We look among 10 crystals that contain samarium for one with a maximum atomic spin moment of 5.686 μB, within 0.020 μB. The maximum atomic spin moment is calculated for one candidate at a time, with PBE in VASP 6.6.1. Known values of mean nearest-neighbour distance from earlier calculations:

```
candidate	mean nearest-neighbour distance (Å)
SmZn2Pd2 (I4/mmm)	2.6753
Sm2TiAlO6 (P4/mmm)	2.0590
SrSm (R-3m)	4.0245
SmZnSi (P4/nmm)	2.7728
SmAlGe (I4_1md)	2.7397
Sm2TiAlO6 (R-3)	2.0297
SmCuBiO4 (I4mm)	2.1655
LiSmHg2 (Heusler)	3.1883
SmY2ClO4 (P4/mmm)	2.3729
SmAuSi (P4/nmm)	2.8178
```

Earlier results for crystals that contain samarium show that a larger mean nearest-neighbour distance mostly goes with a larger maximum atomic spin moment. This guides the choice. First, Sm2TiAlO6 (R-3): the maximum atomic spin moment is 5.289 μB. Below the target, the search moves to a larger mean nearest-neighbour distance and takes LiSmHg2 (3.1883 Å). This gives 5.501 μB. Since this is too low, a crystal with a larger mean nearest-neighbour distance is taken next: SrSm, with a mean nearest-neighbour distance of 4.0245 Å, which gives 5.685 μB. The result is close enough to 5.686 μB, so this is the crystal looked for.